### Screening crystals of two elements by volume per atom

The task is to identify which of 12 crystals of two elements has a volume per atom within 0.600 Å³ of 14.391 Å³, calculating the volume per atom with PBEsol+D3(BJ) in GPAW 26.7.0 for one candidate at a time. The mean atomic mass of each candidate is already known and listed below.

| candidate | structure | mean atomic mass (u) |
|---|---|---|
| Li2S | P6_3/mmc | 15.3 |
| LiAl3 | Cu3Au type | 22.0 |
| CaCl2 | Pnnm | 37.0 |
| SiC | zinc blende | 20.0 |
| CdSe | zinc blende | 95.7 |
| GeC | P6_3/mmc | 42.3 |
| Al2O3 | R-3c | 20.4 |
| ZnSe | zinc blende | 72.2 |
| NaC | I4_1/acd | 17.5 |
| ZnTe | P6_422 | 96.5 |
| AlAu2 | I4/mmm | 140.3 |
| TeO2 | rutile | 53.2 |

The search draws on a trend seen earlier for crystals of two elements: a higher mean atomic mass mostly comes with a larger volume per atom.

1. We start with Al2O3: 8.534 Å³.
2. Below target, so the search moves to TeO2, with a higher mean atomic mass (53.2 u), and obtains 14.044 Å³.

This is the crystal the search was looking for.